Which of the crystals of three elements has the mean nearest-neighbour distance I need

I looked for a crystal among 12 crystals of three elements with a mean nearest-neighbour distance of 1.9349 Å, give or take 0.0400 Å. Each candidate was calculated in turn with PET-OMat-S in UPET.

I had the mean atomic mass for every candidate beforehand. Here it is:

```
candidate,mean atomic mass (u)
Ni3RuSi2 (P-3m1),56
In4Sb3As (P-43m),112
Ta2Si3C5 (R3m),51
AlBN2 (Pmn2_1),16
Ca3V2O8 (C2/m),27
ScGaO3 (R3c),33
CrAuS2 (P-3m1),78
TiIrSi2 (Pmmm),74
MoAsP (Cmc2_1),67
TaNbO5 (C2/m),51
In2CdS4 (Aem2),67
HgPb2Se3 (P-3m1),142
```

For crystals of three elements, earlier results point to a pattern: a higher mean atomic mass usually comes with a larger mean nearest-neighbour distance. That is what I went by here. The first candidate is Ca3V2O8, and its mean nearest-neighbour distance comes out as 1.8681 Å. Below the target, so I went to a higher mean atomic mass. Ta2Si3C5 (51 u) gives 1.9578 Å. This is the crystal I was looking for, so the search ends here.